Search over strain along [0001] under uniaxial stress for a target volume per atom in NiTe2 (CdI2 type)

Goal: a volume per atom of 21.45 Å³ (within 0.02 Å³) for NiTe2 (CdI2 type), reached by changing the strain along [0001] under uniaxial stress. Calculations were done with LDA in CP2K 2026.2. The possible settings were -3, -2, -1 and 0 %, and runs were restricted to these.

At -2 %, the first calculation gave 21.55 Å³. Because stretching a crystal usually gives it more volume and the last result was too high, the next setting followed directly: -3 %. Its run gave 21.44 Å³.

That met the target: -3 %, with 21.44 Å³, after two runs. Exactly 21.45 Å³ would lie at about -2.91 %, interpolated between the runs.